Finding a target band gap among crystals with the half-Heusler structure that contain antimony

Among 12 crystals with the half-Heusler structure that contain antimony, which one has a band gap of 0.285 eV (within 0.040 eV)? We compute candidates singly with PBE in CP2K 2026.2.

Earlier calculations supply the volume per atom for all candidates. We list them in the table below.

```
candidate  volume per atom (Å³)
MnNiSb                    17.57
TiCoSb                    17.24
HfRuSb                    21.69
VFeSb                     16.42
TaRuSb                    19.95
ZrCoSb                    19.16
ScPdSb                    21.84
MgPtSb                    21.78
ScNiSb                    19.22
HfCoSb                    20.76
HfCuSb                    22.50
NbRuSb                    20.10
```

Among crystals with the half-Heusler structure that contain antimony, a larger volume per atom mostly goes with a smaller band gap, according to earlier results. This guides our choice of candidates.

1. VFeSb comes first. Its band gap is 0.360 eV.
2. We need a larger volume per atom and take TiCoSb, with 17.24 Å³. It returns 1.093 eV.
3. TiCoSb goes against the rule of thumb and moves away from the target. The volume per atom alone does not decide, and we go on. We need a larger volume per atom and take HfRuSb, with 21.69 Å³. It returns 0.000 eV.
4. Fitting a straight line to the last two results places the target at a volume per atom of about 20.53 Å³. HfCoSb, at 20.76 Å³, is the closest of those left, and its result is 0.000 eV.
5. Too low, so we turn to a smaller volume per atom and pick ScNiSb (19.22 Å³). The result is 0.275 eV.

This meets the target 0.285 eV, so this crystal is the one we look for. The search ends after five runs.